Finding the biaxial strain in the (0001) plane that gives ZnGeN2 (P3m1) a chosen density

At which biaxial strain in the (0001) plane does the density of ZnGeN2 (P3m1) equal 5.682 g/cm³, within 0.010 g/cm³? Calculations with PBE+D3(BJ) in CP2K settle it. The search is limited to 0, +0.75, +1.5 and +2.25 %. Runs cannot be made at any other setting.

A first calculation at 0 % gives 5.817 g/cm³. The value so far is too high. It is known that stretching a crystal usually lowers its density. The next setting is therefore +1.5 %. It gives 5.684 g/cm³. The result meets the target of 5.682 g/cm³ within the tolerance. The search stops after two runs.